The aim is to find, among 10 crystals that contain cadmium, one with a formation energy of -0.85 eV/atom, give or take 0.07 eV/atom. Candidates are calculated one by one with r2SCAN in VASP 6.6.1. Each candidate's mean atomic mass is already available. Here they are.

```
candidate    structure  mean atomic mass (u)
MgCdMo2O8           P2                  38.1
Sr2CdPt            R3m                 120.7
Al2Cd3SnO8          Cm                  45.6
Zn4Cd2Se3S3         Cm                  68.3
ZnCd3Se4          Amm2                  89.8
Cd2Sn2BiSb3         C2                 129.6
ZnCdW4O10         Amm2                  67.1
Cd5Hg3Te8           Pm                 136.5
CdPbTeSe          Pmm2                 131.5
ZnCdHgS3            Cm                  79.1
```

Previous results for crystals that contain cadmium point to a simple pattern. Where the mean atomic mass is higher, the formation energy is mostly higher as well, and the search follows that.

The search opens with ZnCdW4O10, and the result is -1.67 eV/atom. That is too low, so a crystal with a higher mean atomic mass is next: Sr2CdPt, whose mean atomic mass is 120.7 u. It gives -0.56 eV/atom. Above target. Next is ZnCd3Se4, chosen for its lower mean atomic mass (89.8 u), and it gives -0.76 eV/atom. A linear estimate from the last two results points to a mean atomic mass of about 75.9 u. The closest remaining candidate is ZnCdHgS3 (79.1 u), which gives -0.65 eV/atom. The result for ZnCdHgS3 moved away from the target, against the rule of thumb, so mean atomic mass is not all that counts. The search goes on. Since the value is too high, a candidate with a lower mean atomic mass is chosen. Zn4Cd2Se3S3 (68.3 u) gives -0.83 eV/atom. That matches -0.85 eV/atom closely enough, so this crystal is the one.